The question is which biaxial strain in the (010) plane brings the volume per atom of Ti3MoSi4 (Pmmm) to 14.03 Å³, within 0.01 Å³. Calculations with PBEsol in the unnamed plane-wave code answer it. The available settings are -2.25, -1.5, -0.75 and 0 %. No others can be run.

First setting: 0 %. Result: 14.13 Å³.
So far the result is too high. Since stretching a crystal usually gives it more volume, the next setting is -0.75 %. It gave 14.03 Å³.
This is within the tolerance. The search ends.